Screening films that contain sulfur by electron affinity

In this exercise, the electron affinity of 11 films that contain sulfur is calculated one candidate at a time, using rSCAN in VASP, until one comes within 0.100 eV of 4.757 eV. The geometries come from an earlier relaxation with PBEsol.

The table below lists the band gap of every candidate, taken from earlier calculations.

\begin{tabular}{lrrr}
\hline
candidate & crystal structure & film & band gap (eV) \\
\hline
CsLuS2(11-20) & P6\_3/mmc & 9.9 Å & 2.521 \\
CdHgS2(11-20) & – & 8 Å, S at the surface & 1.706 \\
Zn2TeS(11-20) & P3m1 & 8.1 Å & 2.461 \\
ZnCd2Hg2S5(100) & Imm2 & 4.1 Å & 1.947 \\
Si2SO3(0001) & – & 7 Å, S at the surface & 3.365 \\
AgBi2S3Br(010) & P2\_1/m & 10.0 Å & 1.353 \\
ZnHgSeS(11-20) & P3m1 & 6.1 Å & 1.873 \\
CaPbS2(11-20) & R-3m & 8.1 Å & 2.133 \\
Pb2SeS(100) & Pmn2\_1 & 8.6 Å & 1.257 \\
HgS(11-20) & wurtzite & 8.3 Å & 1.227 \\
KHS(110) & Pmc2\_1 & 4.1 Å & 3.513 \\
\hline
\end{tabular}

Among films that contain sulfur, a larger band gap has mostly gone with a smaller electron affinity in earlier results. This helps us decide which candidate to try. First, ZnCd2Hg2S5(100) is calculated, giving an electron affinity of 3.972 eV. Too low. A smaller band gap should help, so AgBi2S3Br(010) is next, with a band gap of 1.353 eV. It gives 4.143 eV. To bring the value up, we pick a crystal with a smaller band gap: HgS(11-20), at 1.227 eV. This gives 4.754 eV. This crystal meets the requirement, so no further candidates need to be checked.